Search for LiCu2Si (Heusler): at what pressure is the heat capacity at 300 K equal to 20.84 J/(K·mol of atoms), within 0.09 J/(K·mol of atoms)? Each run is a PET-OMAD-S calculation in UPET. Runs are available only at 0, 5, 10, 15 and 20 GPa.

Run 1 at 15 GPa gives 21.17 J/(K·mol of atoms). Too high. A second run at 10 GPa shows which way to go. It gives 21.59 J/(K·mol of atoms). A straight line through the two latest runs meets the target at about 18.9 GPa. At 20 GPa, the nearest setting, the run gives 20.79 J/(K·mol of atoms). This is within the tolerance. The search ends.